**Setting the electron affinity of CaPb3I8 (single layer) by adjusting the biaxial strain in its plane**

This section determines the biaxial strain in its plane for which CaPb3I8 (single layer) attains an electron affinity of 3.778 eV, to within 0.010 eV, using PBE calculations in the unnamed code. The calculations are possible at the settings 0, +0.75, +1.5 and +3 % and at no others.

The search begins at 0 %, where the result is 3.734 eV.

The search began at one of the two extreme settings, and the value obtained there was too low. This leaves only the settings on a single side as options, and +0.75 % was run next. It gave 3.785 eV.

With this result the target of 3.778 eV is met within the tolerance, and the search ends.

By interpolation between the calculated results, exactly 3.778 eV would correspond to a setting of about +0.647 %.